Goal: find, among 13 crystals that contain gallium, a crystal whose minimum direct gap is within 0.1 eV of 0.7 eV. The minimum direct gap of each candidate is calculated separately with r2SCAN+D3(BJ) in the unnamed plane-wave code. Values of volume per atom from earlier calculations are available for all candidates and are shown in the following table.

| candidate | volume per atom (Å³) |
|---|---|
| Ga2InN3 (I-4m2) | 12.6 |
| GaIn5Se6 (Cm) | 28.7 |
| AlGa2In3N6 (Cm) | 13.1 |
| YGa4N5 (C2/m) | 10.4 |
| Li3AlGa2Se3S3 (Cm) | 17.3 |
| Ga3InSe4 (P2_1/m) | 25.8 |
| Ga2CdTe4 (I-4) | 32.0 |
| Al2GaAsP2 (Imm2) | 21.0 |
| AlGa2In3As6 (C2) | 25.1 |
| Ga2O3 (Pbcn) | 9.3 |
| Al3GaIn4O12 (R3) | 10.3 |
| Al2GaInO6 (R3) | 9.7 |
| Ga2TeSe (P-6m2) | 27.4 |

Earlier results show a trend for crystals that contain gallium. Those whose volume per atom is larger mostly have a smaller minimum direct gap, and this guides the selection.

First, Al3GaIn4O12 is calculated. Its minimum direct gap is 3.1 eV. That is too high, so a crystal with a larger volume per atom comes next: Ga2TeSe, with a volume per atom of 27.4 Å³. It gives 0.6 eV. This is the crystal the search was looking for.